The aim is to find the share of P replaced by Sb at which the lattice parameter a of AlBPN (P3m1) reaches 3.23 Å, within 0.01 Å. Calculations with r2SCAN in VASP answer this. Runs were possible only at the settings 0, 33.3, 66.7 and 100 %.

The first run, at 66.7 %, gives 3.32 Å. The value is too high. A single run cannot show the trend, so we also run at 100 %. That gives 3.41 Å. A linear estimate from the last two points puts the target near 33 %. We run at 33.3 %, the closest setting available. The result is 3.23 Å. This value meets the target of 3.23 Å within the tolerance. The search is complete.